## Search over pressure for a target birefringence in ZrO2 (P4_2/nmc)

Sought here is the pressure at which ZrO2 (P4_2/nmc) attains a birefringence of -0.1170, within 0.0010, as calculated with PBEsol in Quantum ESPRESSO 7.5. Calculations can only be run at 0, 1.5, 3 and 6 GPa.

At 0 GPa, the first run gives -0.1302. Because the opening run already used the outermost setting and came out too low, the search could move in one direction only. The next run used 1.5 GPa, with the result -0.1236. From a linear estimate through the last two runs, the target lies at about 3.0 GPa. The closest setting, 3 GPa, gives -0.1170. The target of -0.1170 is met within the tolerance, and no further runs are needed.

All runs described above are listed below in the order in which they were made.

```
pressure (GPa)  birefringence, extraordinary less ordinary index
0                                                        -0.1302
1.5                                                      -0.1236
3                                                        -0.1170
```